The aim is to find the share of Si replaced by Ge at which the shear modulus of LiGaSi (half-Heusler) comes to 35.9 GPa, within 0.8 GPa, using PET-OMat-S calculations in UPET 0.3.1. The accessible settings are limited to 0, 25, 50, 75 and 100 %, and no intermediate values can be run.

At 0 %, the first run gives 47.4 GPa. With the first run at the end of the available range and its result too high, all remaining candidates lie on one side. 50 % is tried next and gives 40.9 GPa. Next, a linear estimate through the last two runs gives about 88 %, so the run is made at 100 %, the nearest available. It gives 30.9 GPa. A straight line through the last two runs reaches the target at about 75 %. The nearest available setting is 75 %, which gives 35.6 GPa. The target of 35.9 GPa is met at 75 %, with 35.6 GPa, after four runs.

The table below gives every run from this study in the order it was carried out.

| share replaced (%) | shear modulus (GPa) |
|---|---|
| 0 | 47.4 |
| 50 | 40.9 |
| 100 | 30.9 |
| 75 | 35.6 |